## Finding the share of Sn replaced by Ge that gives VSnH (P-6m2) a set volume per atom

The task: find the share of Sn replaced by Ge that gives VSnH (P-6m2) a volume per atom of 10.7 Å³, within 0.1 Å³. We calculate with PBE in GPAW 26.7.0. Only a fixed set of settings is available: 0, 25, 50, 75 and 100 %.

Run one uses 50 % and yields 11.8 Å³. Too high. To find the direction we need a second point. At 100 % the result is 10.7 Å³. We are within the tolerance now, and the search stops after two runs.